## A target in-plane stress for SnS2 (CdI2 type) and the biaxial strain in the (0001) plane that yields it

This search concerns SnS2 (CdI2 type). We want its in-plane stress to come to -3.8 GPa, within 0.4 GPa, by choosing the biaxial strain in the (0001) plane. Each setting is calculated with PBE+D3(BJ) in VASP. The calculations can be done only at -2.4, -1.2, +1.2 and +2.4 %.

A first run at +2.4 % gives 3.2 GPa. The result so far is too high. We know that more stretching needs more tensile stress. So the next run uses +1.2 %. It gives 1.7 GPa.

The last two runs give a linear estimate of about -3.2 %. The nearest available setting is -2.4 %. There we get -3.9 GPa. The tolerance is met. The search took three runs in total.